We want the share of P replaced by N at which the density of AlGa2InP4 (P-42m) reaches 4.7 g/cm³, within 0.1 g/cm³. PBEsol calculations in VASP answer this. Our data set gives results at 0, 25, 50 and 75 % only.

The first run, at 0 %, gives 3.9 g/cm³.

With the first run placed at the extreme end of the range and its result too low, the search could only move in one direction. 50 % was therefore tried next, giving 4.7 g/cm³.

This is close enough. We end the search here.